Going through crystals of three elements to hit a chosen density

Goal: find, among 12 crystals of three elements, a crystal with a density of 3.3 g/cm³, within 0.1 g/cm³. We run r2SCAN in VASP on one candidate at a time.

What we do know up front is the mean atomic mass of every candidate:

| candidate | mean atomic mass (u) |
|---|---|
| Cd2As2O7 (C2/m) | 44.2 |
| Sc2NiO4 (I4/mmm) | 30.4 |
| LaScO3 (R-3c) | 46.4 |
| CaWO4 (I4_1/a) | 48.0 |
| SrHfO3 (Pnma) | 62.8 |
| HfTaSi (P4/nmm) | 129.2 |
| Ba3SeS2 (P-3m1) | 92.5 |
| Ca3MgF8 (Pm-3m) | 24.7 |
| AlAgSe2 (Amm2) | 73.2 |
| In5Tl3Te4 (P3m1) | 141.5 |
| ZnCdTe2 (R3m) | 108.2 |
| Si3Ge4C (P3m1) | 48.3 |

Here's a helpful pattern: among crystals of three elements, the mean atomic mass and the density tend to rise together. A higher mean atomic mass mostly means a higher density.

First up is ZnCdTe2: 5.6 g/cm³. The value being too high, the search turns to AlAgSe2, which has a lower mean atomic mass (73.2 u). Its calculated value is 4.9 g/cm³. Too high. Next is LaScO3, whose mean atomic mass is lower at 46.4 u, and it gives 5.8 g/cm³. So LaScO3 took us further from the target, even though mean atomic mass said otherwise. Mean atomic mass is only a rough guide, and the search continues. Since the result is above the target, we pick Sc2NiO4 with its lower mean atomic mass of 30.4 u. That gives 4.7 g/cm³. Since the result is above the target, we pick Ca3MgF8 with its lower mean atomic mass of 24.7 u. That gives 3.3 g/cm³. So the search stops here: this crystal is the one, found after five runs.